## Search over biaxial strain in the (0001) plane for the target in-plane stress of InGaZnO4 (R3m)

The task is to determine the biaxial strain in the (0001) plane that brings the in-plane stress of InGaZnO4 (R3m) to -2.1 GPa within 0.4 GPa. All runs use PBE in the unnamed plane-wave code. The accessible settings are limited to -1.5, -0.75, +0.75 and +1.5 %.

Starting at +0.75 %, the calculation gives 1.8 GPa.

More stretching needs more tensile stress. With the value too high, this points to -0.75 % as the next setting. Result: -2.0 GPa. The target of -2.1 GPa is met within tolerance, and the search stops here.